Finding the thickness of a film with (110) faces that gives GaSb (zinc blende) the minimum direct gap we want

I searched for the thickness of a film with (110) faces at which the minimum direct gap of GaSb (zinc blende) is 0.82 eV, give or take 0.04 eV, using PBE in SIESTA. All structures had been relaxed beforehand with PBEsol. Keep in mind that the calculations can only be done at 4.3, 8.6, 13 and 17.3 Å.

First I tried 8.6 Å and got 1.12 eV.

Too high, but with only one run I couldn't tell which way to move. A second run at 13 Å gave 0.81 eV. Since that falls inside the tolerance, no further runs were needed. In total it took two runs.